# Minimum direct gap of crystals of three elements: locating a target value

Which of the 11 crystals of three elements has a minimum direct gap of 5.92 eV, within 0.20 eV, is found by calculating candidates in turn with B3LYP in VASP. The crystal structures had been relaxed with PBEsol beforehand. The table below gives the known mean atomic mass of each candidate.

| candidate | mean atomic mass (u) |
|---|---|
| CdPb3Te4 (R-3m) | 156 |
| AgTcO4 (I4_1/a) | 45 |
| BiSbO4 (P2_1/c) | 66 |
| ScInN2 (R-3m) | 47 |
| Zn2SeS (P-4m2) | 60 |
| SrCaF4 (R-3m) | 34 |
| MgRh2O4 (spinel) | 42 |
| Hf3SnO8 (P-43m) | 65 |
| LaH3O3 (P6_3) | 27 |
| MgIn2O4 (spinel) | 45 |
| AlIn3As4 (P3m1) | 84 |

Earlier results for crystals of three elements show that those with a higher mean atomic mass mostly have a smaller minimum direct gap. This guides the choice of the next candidate. The first candidate is BiSbO4. Its minimum direct gap comes out at 3.15 eV. Since the value is below the target, we move to a lower mean atomic mass and take LaH3O3, whose mean atomic mass is 27 u. The result is 6.19 eV. Fitting a straight line to the last two results gives a mean atomic mass of roughly 30 u. Of those left, SrCaF4 (34 u) is nearest, and its value is 9.59 eV. Against expectation, SrCaF4 moved the result away from the target. The mean atomic mass alone does not determine the outcome. The search goes on. To lower the result, Hf3SnO8 is taken next, with a higher mean atomic mass of 65 u. It gives 6.06 eV. This crystal meets the target 5.92 eV within the tolerance, so it is the one sought. The search ends after four runs.